A density target and a screen of crystals of two elements

To find a crystal among 11 crystals of two elements with a density of 1.675 g/cm³ (within 0.100 g/cm³), I calculated candidates one at a time using r2SCAN+D3(BJ) in the unnamed code. The mean atomic mass is already known for every candidate, as listed below.

```json
[
  {"candidate": "AlN (R3m)", "mean atomic mass (u)": 20},
  {"candidate": "TaSe5 (Cmcm)", "mean atomic mass (u)": 96},
  {"candidate": "GaS (R3m)", "mean atomic mass (u)": 51},
  {"candidate": "TiNb (Cmmm)", "mean atomic mass (u)": 70},
  {"candidate": "CO2 (rutile)", "mean atomic mass (u)": 15},
  {"candidate": "Te2C (Pbcn)", "mean atomic mass (u)": 89},
  {"candidate": "Sb2O3 (P-3m1)", "mean atomic mass (u)": 58},
  {"candidate": "GaN (R3m)", "mean atomic mass (u)": 42},
  {"candidate": "CuCl2 (C2/m)", "mean atomic mass (u)": 45},
  {"candidate": "TiTa (Cmmm)", "mean atomic mass (u)": 114},
  {"candidate": "InS (R-3m)", "mean atomic mass (u)": 73}
]
```

Among crystals of two elements, a higher mean atomic mass mostly goes with a higher density, at least in earlier results. That is a useful guide here.

The first candidate is Te2C, and its density comes out as 4.233 g/cm³.

Too high. Moving to a lower mean atomic mass, the next candidate is Sb2O3 at 58 u, giving 6.941 g/cm³.

Against expectation, Sb2O3 lands further from the target, which shows that mean atomic mass isn't the only factor. Since the result is above the target, I picked CO2, with a lower mean atomic mass of 15 u, and got 1.743 g/cm³.

It falls within the tolerance, so the crystal has been found.